Finding the pressure that gives Si5SnC6 (P3m1) the wanted mean nearest-neighbour distance

This entry searches for the pressure at which the mean nearest-neighbour distance of Si5SnC6 (P3m1) is 1.8818 Å, allowing 0.0008 Å. PBEsol calculations in the unnamed plane-wave code supply the values. The calculations can be set up at 0, 1.5, 3, 4.5 and 6 GPa, and at no other settings.

The first run, at 0 GPa, gives 1.8965 Å. So far the result is too high. It is known that pressure usually brings the atoms closer together. That points to 3 GPa as the next setting, and it gives 1.8881 Å.

Closer, but not there yet. I continue to 4.5 GPa and get 1.8840 Å. Linearly, the last two runs point to about 5.3 GPa. The run at 6 GPa, as close as the settings allow, gives 1.8801 Å. Between 4.5 GPa and 6 GPa the result passes the target of 1.8818 Å, but neither of these two neighbouring settings lands within the tolerance. The nearest result is 1.8801 Å, from 6 GPa. A straight-line estimate puts the target at about 5.3 GPa.

The table below lists all runs described above, in the order in which they were made.

| pressure (GPa) | mean nearest-neighbour distance (Å) |
|---|---|
| 0 | 1.8965 |
| 3 | 1.8881 |
| 4.5 | 1.8840 |
| 6 | 1.8801 |